I want the biaxial strain in the (001) plane at which BaSrTi2O6 (P4mm) has a band gap of 1.840 eV, to within 0.005 eV. To find it, I run PBEsol calculations in VASP 6.6.1. For the calculations, I am limited to -0.8, 0, +0.8 and +1.6 %.

My first calculation is at +1.6 %, and the result is 1.741 eV.

I began with the setting at the end of the range. The value there is too low, so the remaining candidates all lie on one side, and I continue with 0 %, which gives 1.816 eV.

The straight line through the last two runs crosses the target at about -0.51 %. I therefore calculate at -0.8 %, the nearest setting, which yields 1.837 eV.

This is within the tolerance, so the search ends here after three runs.

The following table gathers the runs in sequence, from the first to the last.

| strain (%) | band gap (eV) |
|---|---|
| 1.6 | 1.741 |
| 0 | 1.816 |
| -0.8 | 1.837 |